The share of Ti replaced by V at which TiO2 (Pbca) has a net spin moment per atom of 0.16 μB (tolerance 0.01 μB) is determined from a series of HSE12s calculations with the unnamed code. Structures: relaxed with r2SCAN prior to the calculations reported here. Calculations are available only at 37.5, 50, 87.5 and 100 %.

Starting at 37.5 %, the value obtained is 0.12 μB. Run 1 was placed at a boundary setting and returned a value below the target. All remaining candidates lie on one side of it. The next run, at 87.5 %, returned 0.29 μB. A straight line through the last two runs reaches the target at about 49 %. The nearest available setting is 50 %, which gives 0.17 μB. This is within the tolerance of the target, and the search ends.